# Finding the share of Te replaced by Se at which ZnCd3Te4 (Amm2) reaches a target volume per atom

For ZnCd3Te4 (Amm2), we look for the share of Te replaced by Se that brings the volume per atom to 27.1 Å³, within 0.3 Å³. The runs are done with r2SCAN in VASP. Runs can only be done at 0, 25, 50, 75 and 100 %. Nothing in between is available.

The search begins at 25 %, with a result of 31.9 Å³. The first value lies above the target. Which way to move is not yet known, so a second run follows at 0 %, with 33.5 Å³. From a linear estimate through the last two points, the target lies near 100 %. The closest available setting, 100 %, yields 27.3 Å³. This lies within the tolerance, and the search ends.